At which strain along [110] under uniaxial stress does the uniaxial stress of GePbC2 (P-4m2) reach −2.957 GPa, within 0.300 GPa? We answer this with PET-OMat-S calculations in UPET. The available settings are -2, -1, +1 and +2 %. No other settings can be run.

A first calculation at −1 % returns −1.490 GPa. So far the result is too high. We know that more stretching needs more tensile stress. This points to −2 %, which gives −2.961 GPa. That is close enough to −2.957 GPa. The search stops after two runs.